Here the target is a band gap of 0.523 eV, within 0.090 eV. There are 12 crystals that contain cadmium to choose from. We work through them one at a time with GLLB-SC in GPAW. Before these calculations, each crystal structure had been relaxed with r2SCAN.

For each candidate we already have the mean atomic mass:

```
candidate	mean atomic mass (u)
ZnCdSe2 (R3m)	84
MgCd5S6 (P31m)	65
Cd3TeSe2 (P3m1)	104
Mg2ZnCdSe4 (C2/m)	68
MgZnCd4S6 (P3m1)	61
ZnCd3Se4 (Amm2)	90
MgCdSi2As4 (I-4)	62
Al2CdTe4 (I-4)	97
MgCd5S6 (Cm)	65
Al2CdSe4 (I-4)	69
Cd3HgSe2S2 (P3m1)	95
BaCdSbF (P4/nmm)	98
```

For crystals that contain cadmium, earlier results link mean atomic mass and band gap. Where the mean atomic mass is higher, the band gap is mostly smaller. That steers the search.

The first candidate is ZnCdSe2. Its band gap comes out at 1.503 eV.

That is too high. So we pick a crystal with a higher mean atomic mass: BaCdSbF, whose mean atomic mass is 98 u. It gives 0.493 eV.

This crystal meets the target of 0.523 eV. The search is complete.